We search 12 crystals that contain antimony for a formation energy of −1.5665 eV/atom. The tolerance is 0.0200 eV/atom. Candidates are calculated one after the other with SevenNet-l3i5 in SevenNet.

For each candidate, the known mean atomic mass is given below.

```
candidate          mean atomic mass (u)
Al3SbAsP (P3m1)                   51.43
AlIn2SbN4 (I-4)                   54.30
MnCoSb4 (P2/m)                   100.15
Na3SbO3 (I-43m)                   34.10
SbAs3 (R-3m)                      86.63
Ta3Mn3Sb2 (Pmm2)                 118.90
NiSb2 (Pnnm)                     100.74
GaAlSb2 (R3m)                     85.06
LaAlNiSb (Pmn2_1)                 86.59
GaAlSb2 (Pmn2_1)                  85.06
GaSbTe3 (Cc)                     114.86
InCoAu2Sb (P3m1)                 137.89
```

For crystals that contain antimony, mean atomic mass and formation energy mostly rise together in earlier results. A higher mean atomic mass therefore suggests a higher formation energy.

1. The first candidate is GaAlSb2 (Pmn2_1). Its formation energy comes out at −0.1528 eV/atom.
2. This is too high, so a crystal with a lower mean atomic mass is next: Na3SbO3, with 34.10 u. It gives −1.5740 eV/atom.

This is the crystal sought. In total, two runs were made.